The density of NiPtGe2 (P2_1/m) is to be brought to 10.74 g/cm³, within 0.01 g/cm³, by adjusting the biaxial strain in the (001) plane. All runs use PBE in VASP. The admissible settings are limited to -1, -0.5, 0, +0.5 and +1 %.

Starting at 0 %, the value obtained is 10.79 g/cm³. At this stage the result is too high. It is known that stretching a crystal usually lowers its density. The search therefore moves to +1 %, where the value is 10.70 g/cm³.

A linear estimate from the last two results places the target near +0.56 %. At +0.5 %, the closest setting available, the value is 10.74 g/cm³. The target is thereby reached within the tolerance, which ends the search after a total of three runs.

The table below lists all runs described above, in the order in which they were carried out.

```
strain (%)  density (g/cm³)
0                     10.79
1                     10.70
0.5                   10.74
```